**Finding a target Debye temperature among crystals of space group Cmmm**

Goal: a Debye temperature of 497.9 K, to within 10.0 K. The candidates are 12 crystals of space group Cmmm. PBEsol calculations in VASP are run for one at a time. Each candidate has a known mean nearest-neighbour distance. These values come from earlier calculations and are listed below.

```
candidate   mean nearest-neighbour distance (Å)
NbBiO4                                     2.04
Al3PtRu2                                   2.56
NbAsO4                                     2.00
ZnCdF4                                     2.06
TiSnO4                                     1.98
Al4Ni3Pt                                   2.50
In3Ni2Ag                                   2.64
In3Ni2Cu                                   2.60
ScHfCo4Si4                                 2.35
Al3Sn                                      2.97
ZrHfCo4Si4                                 2.35
In3Ni2Au                                   2.65
```

We can use a trend here. Earlier results for crystals of space group Cmmm show that the Debye temperature is mostly lower where the mean nearest-neighbour distance is larger. This points to the next candidate. The first candidate is ScHfCo4Si4. Its Debye temperature comes out at 536.0 K. That is too high. So a crystal with a larger mean nearest-neighbour distance comes next: Al3PtRu2, whose mean nearest-neighbour distance is 2.56 Å. It gives 491.1 K. The result matches 497.9 K within the tolerance. The search among the crystals stops here.